The aim here is to find the biaxial strain in the (0001) plane for which GeO2 (P3_121) has a volume per atom of 13.097 Å³, within 0.060 Å³, using SG4 calculations in VASP. Runs are limited to -3, -1.5, 0, +1.5 and +3 %, and no intermediate settings are available.

Starting at +1.5 %, we obtain 14.109 Å³. Physically, stretching a crystal usually gives it more volume. As the value so far is too high, the next run was made with 0 %, which yields 13.786 Å³.

From the last two runs, a linear estimate puts the target at roughly −3.2 %. The run at −3 %, the nearest available setting, gives 13.139 Å³. The result is within the tolerance of the target value, so no further runs are needed.